Screen of crystals that contain niobium by Debye temperature

For 8 crystals that contain niobium, the question is which one has a Debye temperature of 577.10 K, give or take 8.00 K. The Debye temperature of each candidate is calculated in turn with MACE-MPA-0 in MACE 0.3.16.

Known values of mean atomic mass for all candidates are listed here.

| candidate | structure | mean atomic mass (u) |
|---|---|---|
| HfNbN2 | P4/mmm | 74.9 |
| ZrHfTa2Nb2N6 | Cm | 75.1 |
| NaNb2FeO6 | P4/mmm | 36.1 |
| HfTiNb2Si8 | Imm2 | 53.1 |
| ZrHf2NbO8 | R3m | 55.8 |
| Nb6AlIn | Pm-3 | 87.4 |
| Ta4Nb2C3 | Cm | 105.1 |
| TiNbAl2Co2Pt2 | Pmmm | 87.8 |

Earlier results for crystals that contain niobium show that those with a higher mean atomic mass mostly have a lower Debye temperature. This guides the choice of candidates.

A first calculation for HfTiNb2Si8 yields a Debye temperature of 540.22 K. That is too low, so a crystal with a lower mean atomic mass comes next: NaNb2FeO6, with 36.1 u. It gives 579.77 K. This is the crystal that was looked for, so the search ends here.